Looking for a volume per atom of 25.486 Å³ within 0.600 Å³ among 17 crystals that contain gallium, calculating one candidate at a time with PET-OMat-S in UPET 0.3.1. Here is the mean atomic mass for every candidate, known before the search:

| candidate | mean atomic mass (u) |
|---|---|
| AlGa2SbAs2 (Imm2) | 73.0 |
| Al2GaIn2P5 (C2) | 50.8 |
| La12AlGaAs2 (I4/mmm) | 119.6 |
| Ga5InSb3P3 (Cm) | 76.8 |
| LiSc2Ga2 (P4/mbm) | 47.3 |
| BaLi2Ga2 (I4/mmm) | 58.1 |
| GaBi (zinc blende) | 139.4 |
| Y3Sc2GaN6 (P2/m) | 42.5 |
| Sc2Al6Ga3InP12 (P1) | 39.5 |
| AlGaIn3P5 (Cm) | 59.6 |
| Ti2GaRh (Pmmm) | 67.1 |
| GaIn4As3P2 (Imm2) | 81.6 |
| Al2Ga3In3As8 (Pm) | 75.4 |
| LaGaGe (P-6m2) | 93.8 |
| TaAlGa2 (I-4m2) | 86.8 |
| Al3GaIn4As8 (I-4m2) | 75.6 |
| Ga5BAs6 (P3m1) | 67.4 |

Among crystals that contain gallium, a higher mean atomic mass mostly goes with a larger volume per atom in earlier results. We use that to guide the choice.

We started with Ga5InSb3P3. Its volume per atom comes out at 26.137 Å³. The last result is above the target, so the search moves to a lower mean atomic mass. AlGa2SbAs2, with 73.0 u, gives 25.815 Å³. That settles it: this is the crystal we were looking for.